# Screening crystals that contain calcium for a chosen mean nearest-neighbour distance

Our task is to find, among 9 crystals that contain calcium, a crystal with a mean nearest-neighbour distance of 2.00 Å, within 0.04 Å. Each candidate is calculated in turn with PET-OMat-S, using UPET. We already know the mean atomic mass of all the candidates, and it is given in the following table.

\begin{tabular}{lr}
\hline
candidate & mean atomic mass (u) \\
\hline
BaCaAsI (Pmm2) & 94.8 \\
Ca2SnPb3Sb2 (P-4m2) & 133.0 \\
BaCaSi4 (P-3m1) & 48.3 \\
CaV4Cu3O12 (Im-3) & 31.3 \\
BaCa2S3 (P-3m1) & 52.3 \\
CaH2 (P6\_3/mmc) & 14.0 \\
Ca3Ag3Sb2P (P-6) & 79.8 \\
Ca2HfVO6 (P4/mmm) & 40.6 \\
CaMgScGe2 (Cmmm) & 50.9 \\
\hline
\end{tabular}

For crystals that contain calcium, earlier results suggest that the mean atomic mass and the mean nearest-neighbour distance tend to rise together: a higher mean atomic mass mostly comes with a larger mean nearest-neighbour distance. This helps us choose among the candidates.

The search opens with Ca3Ag3Sb2P, whose calculated mean nearest-neighbour distance is 2.87 Å.

As the last result is too high, we pick CaV4Cu3O12, whose mean atomic mass of 31.3 u is lower, and find 1.99 Å.

Since this is within the tolerance of the target, this crystal is the one we were looking for.